This search concerns CdCu2SiTe4 (I-42m): which strain along [110] under uniaxial stress brings its band gap to 0.402 eV, within 0.007 eV? Each run is a calculation with PBE in GPAW 26.7.0. The crystal structures had been relaxed beforehand with a different method, PBEsol. The runs are restricted to the settings 0, +0.8, +1.6 and +2.4 %. Intermediate values cannot be computed.

The initial run at 0 % gives a value of 0.435 eV.

The first value, obtained at the extreme setting, exceeds the target. Only one side is left open, and the next run, with +1.6 %, gives 0.356 eV.

From a straight line through the last two points, about +0.67 % is expected to meet the target. The nearest setting is +0.8 %, and it gives 0.402 eV.

This is within the tolerance, and the search ends here.